Finding the share of Cs replaced by K at which Cs2TiAg2Te4 (P4_2/mcm) has a desired band gap

Using VASP 6.6.1 with HSE06, we searched for the share of Cs replaced by K that brought the band gap of Cs2TiAg2Te4 (P4_2/mcm) to 1.45 eV, within a tolerance of 0.01 eV. The crystal structures had been relaxed with r2SCAN before these calculations. Only the settings 0, 25, 50, 75 and 100 % were available for the calculations.

The first run, at 75 %, gave 1.50 eV.

As the value lay above the target and its dependence on the setting was not yet known, a second point at 25 % was calculated. It gave 1.58 eV.

Reversing the direction of the last step, a run at 100 % gave 1.45 eV.

The target of 1.45 eV was thus met within the tolerance, and no further runs were made.

All runs described above are listed below in the order in which they were carried out.

\begin{tabular}{lr}
\hline
share replaced (\%) & band gap (eV) \\
\hline
75 & 1.50 \\
25 & 1.58 \\
100 & 1.45 \\
\hline
\end{tabular}